Screening crystals that contain tungsten by volume per atom: a guide for beginners

Suppose we need a crystal with a volume per atom of 17.26 Å³, within 0.20 Å³, and we have 12 crystals that contain tungsten to choose from. The volume per atom is calculated with r2SCAN in VASP, one candidate at a time.

Before calculating anything, we collect the known mean atomic mass of every candidate in a table.

| candidate | structure | mean atomic mass (u) |
|---|---|---|
| RuWC | R3m | 98.97 |
| WSeO6 | P4mm | 44.85 |
| TaWGe2 | P4/mmm | 127.51 |
| Nb3Ga2W3 | R32 | 121.21 |
| WAs2 | Cmc2_1 | 111.23 |
| W2Mo2BP | P2_1 | 100.23 |
| W2GeC | P6_3/mmc | 113.08 |
| TiNbWSi6 | P2 | 54.79 |
| Ti3VWSi3 | P6_322 | 57.83 |
| SrNiWPbO6 | F-43m | 63.33 |
| TiWSi2 | Pmn2_1 | 71.97 |
| CrW2MoO12 | Imm2 | 44.23 |

Earlier work on crystals that contain tungsten shows a trend that helps here, since a higher mean atomic mass tends to come with a larger volume per atom. Following this trend, we can pick the next candidate more sensibly. We begin with TiNbWSi6, whose volume per atom comes out as 13.93 Å³. Since the result is too low, the next candidate should have a higher mean atomic mass. WAs2, at 111.23 u, gives 17.13 Å³. So this is the crystal we were looking for, with a result close enough to 17.26 Å³. The search took two runs.